Locating a crystal of specified maximum zone-centre phonon frequency without LO shift among crystals of three elements

This entry seeks a crystal with a maximum zone-centre phonon frequency without LO shift of 145 cm⁻¹, within 20 cm⁻¹, among 10 crystals of three elements. Each candidate is calculated in turn with PET-OMat-S, using UPET.

The table below lists the volume per atom for each candidate, taken from earlier calculations.

| candidate | structure | volume per atom (Å³) |
|---|---|---|
| YRu3Pb2 | P6/mmm | 20.71 |
| Ba2MgS3 | P-3m1 | 27.80 |
| Sc7AlN8 | P2/m | 11.18 |
| GePbC2 | P-4m2 | 15.27 |
| LuVHg | I4mm | 21.43 |
| InCu9Sn2 | P-6m2 | 15.52 |
| Fe2WB4 | Immm | 8.32 |
| TiVSi4 | P2/c | 13.47 |
| ZrTiN2 | P4/mmm | 11.02 |
| TaCo2Ir | P4/mmm | 13.13 |

Within crystals of three elements, earlier work shows that a lower maximum zone-centre phonon frequency without LO shift is mostly found together with a larger volume per atom, and candidates are chosen accordingly.

The search begins with YRu3Pb2, which gives 226 cm⁻¹. The result exceeds the target. The next candidate is therefore LuVHg, whose volume per atom is larger at 21.43 Å³, and it yields 155 cm⁻¹. The result falls within the tolerance of the target, so this is the crystal being sought.